## Finding a target maximum zone-centre phonon frequency without LO shift in crystals that contain strontium

We search 9 crystals that contain strontium for one with a maximum zone-centre phonon frequency without LO shift of 194 cm⁻¹, within 20 cm⁻¹. Each candidate is calculated separately with HISS in the unnamed code.

Earlier calculations give the mean nearest-neighbour distance of each candidate. They are listed below.

| candidate | structure | mean nearest-neighbour distance (Å) |
|---|---|---|
| Sr2NiCuP2 | P-6m2 | 2.59 |
| BaSr3O4 | Pm-3m | 2.62 |
| Sr2NiCuAs2 | P-6m2 | 2.67 |
| Sr2NiCuSb2 | P-6m2 | 2.83 |
| Sr2SiO4 | I4/mmm | 2.02 |
| BaSrHf2O6 | Imm2 | 2.19 |
| SrCuSeF | P4/nmm | 2.50 |
| BaSrPb2O6 | Imm2 | 2.22 |
| BaSrZr2O6 | Imm2 | 2.19 |

Earlier results for crystals that contain strontium show that a larger mean nearest-neighbour distance mostly goes with a lower maximum zone-centre phonon frequency without LO shift. This guides the choice.

We start with Sr2NiCuP2, which gives 288 cm⁻¹. Too high. Next is Sr2NiCuAs2, whose mean nearest-neighbour distance is larger, at 2.67 Å. The result is 224 cm⁻¹. This is too high, so we pick a crystal with a larger mean nearest-neighbour distance: Sr2NiCuSb2, at 2.83 Å. It gives 206 cm⁻¹. This crystal fits, and the search is done after three runs.